Search over biaxial strain in the (0001) plane for a given minimum direct gap of SiC (wurtzite)

This part of the data set records a search for the biaxial strain in the (0001) plane that brings the minimum direct gap of SiC (wurtzite) to 3.60 eV, to within 0.02 eV, using calculations with PBEsol in ABINIT. Because runs are possible only at 0, +1, +2 and +3 %, any setting outside this list lies beyond what the data set can address.

The search begins at 0 %, where the result is 3.86 eV. The search began at one end of the settings, where the result turned out too high. Only one direction was left open after that, and the following run, at +2 %, gave 3.59 eV. That result lies close enough to the target of 3.60 eV, and no further runs were needed.